The task is to find, among 13 crystals of three elements, a crystal with a minimum direct gap of 2.20 eV, within 0.10 eV. Candidates are calculated one after another with revPBE in GPAW. Before the present calculations, all structures were relaxed with PBEsol. For all candidates, the mean atomic mass is known in advance:

| candidate | structure | mean atomic mass (u) |
|---|---|---|
| Mg3SeS2 | I4/mmm | 36.00 |
| GaAlN2 | R3m | 31.18 |
| Cd2As3I | C2/c | 96.08 |
| CsAgO | I4/mmm | 85.59 |
| Li2TeO4 | Cmcm | 29.35 |
| HfSi5N8 | I-4 | 30.78 |
| MgZn2S3 | P3m1 | 41.87 |
| BaTiO3 | Amm2 | 46.64 |
| YNbO4 | P2/c | 40.97 |
| Ba2TiO4 | I4/mmm | 55.22 |
| SiSn3O8 | Immm | 42.68 |
| PdPtSe4 | P2_1/c | 102.90 |
| MoBi2O6 | Cmce | 67.77 |

Since earlier results for crystals of three elements show that a higher mean atomic mass mostly comes with a smaller minimum direct gap, the candidates are chosen with this in mind.

The first candidate is CsAgO, and its minimum direct gap comes out as 1.59 eV.

This is too low, so a crystal with a lower mean atomic mass is chosen next: MoBi2O6, with a mean atomic mass of 67.77 u. It gives 0.40 eV.

For MoBi2O6, the value moved away from the target, contrary to the rule of thumb. Evidently the mean atomic mass does not decide the outcome alone, and the search goes on. Since the value lies below the target, Li2TeO4 follows, with its lower mean atomic mass of 29.35 u. It yields 2.21 eV.

This crystal is therefore the one that was sought, and the search ends here.